Which pressure gives ScAlO3 (R32) the lattice parameter a we want?

Using PBEsol in VASP 6.6.1, we search for the pressure at which the lattice parameter a of ScAlO3 (R32) equals 5.0533 Å within 0.0030 Å. Keep in mind that runs exist for 0, 2, 4 and 8 GPa only.

Our first run is at 0 GPa. The result is 5.0685 Å. So far the value is too high. Since pressure usually shortens the lattice parameters, the next run uses 2 GPa, which gives 5.0549 Å. The result is within the tolerance, and the search is finished after two runs.